Which of 13 crystals that contain magnesium has a formation energy of -2.4336 eV/atom, within 0.1000 eV/atom? The formation energy is calculated for one candidate at a time with LDA in SIESTA.

Earlier calculations provide the mean nearest-neighbour distance for every candidate, as shown below.

```
candidate    structure  mean nearest-neighbour distance (Å)
MgZnMo2O8           P2                               1.8547
MgZn3P2S        P4/mmm                               2.4562
BaMg2Sb2         P-3m1                               2.9875
Mg2GaIn2Hg          Pm                               2.8772
MgZn2CdS4         P3m1                               2.3566
Ca2MgSe3         P-3m1                               2.8165
MgGeO3            Cmcm                               1.9318
Mg2ZnAsP          P3m1                               2.5602
MgCd2S3         Pmn2_1                               2.4670
Mg2Al2Te2S3      P-3m1                               2.4202
MgZn2TeSe2      Cmc2_1                               2.4704
Mg3P2            Pn-3m                               2.5857
MgZrO3             R-3                               2.0282
```

In earlier results for crystals that contain magnesium, those with a larger mean nearest-neighbour distance mostly showed a higher formation energy. Candidates are chosen with this in mind. MgZn2CdS4 is taken first and gives -0.9758 eV/atom. The value is too high. MgGeO3 is calculated next, because its mean nearest-neighbour distance of 1.9318 Å is smaller. The result is -2.4782 eV/atom. This crystal is therefore the one sought, and the search ends.